## Which biaxial strain in the (100) plane gives Si7Ge8Sn (Cm) the wanted strain normal to the plane

Finding the biaxial strain in the (100) plane at which the strain normal to the plane of Si7Ge8Sn (Cm) is −0.9 %, within 0.1 %, took several MACE-MPA-0 calculations in MACE, which I describe below. Bear in mind that the calculations can be set up at -2.4, -1.2, +1.2 and +2.4 % and at no other settings.

My starting point was +1.2 %, and the result there was −0.7 %. Since the value was too high and a crystal that is stretched in a plane usually gets thinner across it, the sensible next step was +2.4 %. It gave −1.3 %. No setting reached the target in the end. +1.2 % and +2.4 % are neighbours among the available settings, and −0.9 % lies between their results, yet neither result falls within the tolerance. The closer of the two is +1.2 %, with −0.7 %, and a straight line between them reaches the target at about +1.6 %.